The task is to find the share of Sc replaced by Y at which ScN (rock salt) has a volume per atom of 12.182 Å³, to within 0.200 Å³. The calculations use PBEsol in SIESTA. Only the following settings are available for runs: 0, 25, 50, 75 and 100 %.

The first run, at 75 %, gives 13.661 Å³. The value is above the target. With only one run we do not yet know the direction, so we try 25 % and obtain 12.065 Å³. This result is close enough to the target of 12.182 Å³, and we stop here after two runs. Between the runs, interpolation puts the exact target of 12.182 Å³ at about 28.7 %.